Aim of this series: the biaxial strain in its plane giving ZrHfTe2Se2 (single layer) a film height of 3.403 Å within 0.005 Å, found from runs with PBE in GPAW 26.7.0. We could run the calculations at -0.8, 0, +0.8 and +1.6 %, and at no other settings.

Started at +0.8 %. Result: 3.367 Å. Too low. With only one point the direction was not known, so a second run followed at 0 %, giving 3.392 Å. Still short of the target after a step in the right direction, so the setting was moved on to −0.8 %. Result: 3.418 Å. Between the neighbouring settings −0.8 % and 0 % the result crossed the target, 3.403 Å, but neither run landed within the tolerance. Best result: 0 %, giving 3.392 Å. A straight-line estimate placed the target near −0.34 %.